Tuning the uniaxial stress of CoBiS3 (P4mm) by strain along [001] under uniaxial stress

For CoBiS3 (P4mm), we need the strain along [001] under uniaxial stress at which its uniaxial stress comes to 0.897 GPa within 0.070 GPa. We find it with PBEsol runs in Quantum ESPRESSO. Any run has to use one of -2, -1, +1 and +2 %.

The first run, at +1 %, gives 0.439 GPa.

Next comes +2 %, chosen because more stretching needs more tensile stress and the value so far is too low. This run gives 0.943 GPa.

The target of 0.897 GPa is thus met within the tolerance after two runs.

For exactly 0.897 GPa, interpolation between runs suggests about +1.91 %.